K2NaBiF6 (P4/mmm) and pressure: a step-by-step search for a wanted lattice parameter c

The task is to find the pressure at which K2NaBiF6 (P4/mmm) has a lattice parameter c of 8.960 Å, give or take 0.030 Å. We use PBEsol in VASP and try one setting after another. Only 0, 1.5, 3 and 6 GPa are available as settings for the runs, and any answer must be chosen from among them.

To get started, we calculate at 1.5 GPa and obtain 9.037 Å. With a value that is too high, we can use what physics tells us to pick the next setting. In this case pressure usually shortens the lattice parameters, which points toward 6 GPa, and that setting gives 8.662 Å. A linear estimate from the last two runs points to roughly 2.4 GPa. The nearest setting we can use is 3 GPa, which gives 8.882 Å. The target 8.960 Å lies between the results for 1.5 GPa and 3 GPa, which are neighbouring settings, yet neither result falls within the tolerance. The closer of the two is 1.5 GPa, with 9.037 Å. A straight line between the two results would reach the target at about 2.2 GPa.